In this exercise we ask at which strain along [100] under uniaxial stress the mean nearest-neighbour distance of OsP2 (Pnnm) reaches 2.2844 Å, within 0.0020 Å. We answer the question with PBEsol calculations in the unnamed plane-wave code. You are limited to the settings -2, -1, 0, +1 and +2 %, and no runs can be made at values in between.

We begin with a run at 0 %, which gives 2.2749 Å.

Since the value is too low and stretching a crystal usually moves its atoms apart, there is no need to test settings on the other side. The next run, at +1 %, produces 2.2831 Å. This lies within the tolerance of the target, so the search ends here.